Tuning the in-plane stress of AlCo (CsCl type) through the biaxial strain in the (001) plane

We want the in-plane stress of AlCo (CsCl type) to equal 5.018 GPa, within 0.500 GPa. The setting we vary is the biaxial strain in the (001) plane. Each run is a PET-OMat-S calculation in UPET 0.3.1. Only the following settings can be chosen for a run: -2, -1, +1 and +2 %.

At +1 %, the first calculation yields 2.581 GPa. The current value is too low. Here the physics helps, since more stretching needs more tensile stress. The next setting is therefore +2 %. It gives 5.280 GPa. This value lies within the tolerance. The search ends after two runs. One last step is an interpolation between the runs. By that estimate, exactly 5.018 GPa lies at about +1.90 %.